A crystal with a Young's modulus of 656.4 GPa (tolerance 20.0 GPa) is sought among 9 crystals of the WC type. Each candidate is calculated in turn, using LDA in VASP. The mean nearest-neighbour distance of each candidate, taken from earlier calculations, is listed below.

```
candidate  mean nearest-neighbour distance (Å)
CoAg                                    2.6413
NiAg                                    2.6426
NbN                                     2.2048
RhW                                     2.7025
TaN                                     2.2072
AlAg                                    2.7377
WP                                      2.4395
WN                                      2.1754
WC                                      2.1848
```

Previous results show that, for crystals of the WC type, the mean nearest-neighbour distances and Young's moduli mostly move in opposite directions: a larger mean nearest-neighbour distance goes with a lower Young's modulus. The choice was made accordingly. Starting with WC, a Young's modulus of 730.8 GPa is obtained. Too high. Next is TaN, whose mean nearest-neighbour distance is larger (2.2072 Å). Result: 642.7 GPa. This matches the target within the tolerance, and the search ends with this crystal.